**Search over pressure for a target volume per atom of ScPbPBr2 (P-6m2)**

Target: volume per atom of ScPbPBr2 (P-6m2) equal to 33.776 Å³ (tolerance 0.300 Å³). Varied: pressure. Method: rVV10, the unnamed code. Calculations are available only at 0, 1.5, 3 and 4.5 GPa.

Starting value: 35.985 Å³ at 0 GPa. The current value is too high. Since pressure lowers the volume per atom, the next setting is 3 GPa, which gives 32.093 Å³. The last two runs, joined by a straight line, give an estimate of 1.7 GPa. At 1.5 GPa, the nearest setting available, the result is 33.614 Å³. This is within the tolerance, and the search ends.